We want to find the thickness of a film with (110) faces at which the surface energy of AlIr (CsCl type) reaches 2.06 J/m², within 0.02 J/m². To answer this, we run PBEsol calculations in the unnamed code. Calculations can be run only at the settings 4.2, 8.5, 12.7 and 16.9 Å.

We start with 8.5 Å and obtain 2.17 J/m².

The value is above the target. With only one run we cannot yet tell the direction, so we try 16.9 Å next, which gives 2.01 J/m².

The results at 8.5 Å and 16.9 Å bracket the target. A run at 12.7 Å, in between, gives 2.05 J/m².

Since this falls within the tolerance, the search ends after three runs.